### Tuning ZnTe (P6_422) to a set in-plane stress through the biaxial strain in the (11-20) plane

Target: an in-plane stress of 0.9 GPa for ZnTe (P6_422), within 0.2 GPa. The biaxial strain in the (11-20) plane is varied. Runs use BEEF-vdW in VASP. Runs are available only at -2.4, -1.2, +1.2 and +2.4 %.

The search starts at -1.2 %. The result is -1.1 GPa. The value is too low, and more stretching needs more tensile stress. So +1.2 % comes next. It gives 1.0 GPa. This is within the tolerance. The search ends.